### InSb (zinc blende): adjusting share of In replaced by Al to obtain a required density

At which share of In replaced by Al does the density of InSb (zinc blende) reach 5.61 g/cm³, within 0.08 g/cm³? This is determined here through LDA calculations in GPAW 26.7.0. The admissible settings are limited to 0, 25, 50, 75 and 100 %.

The run at 50 % returns 5.23 g/cm³.

The first value lies below the target. To determine which way to proceed, a second calculation is made at 75 %, giving 4.81 g/cm³.

On a linear estimate from the last two runs, about 27 % is required. The run at 25 %, closest to this, gives 5.60 g/cm³.

The value is sufficiently close to the target of 5.61 g/cm³, and the search is complete after three runs.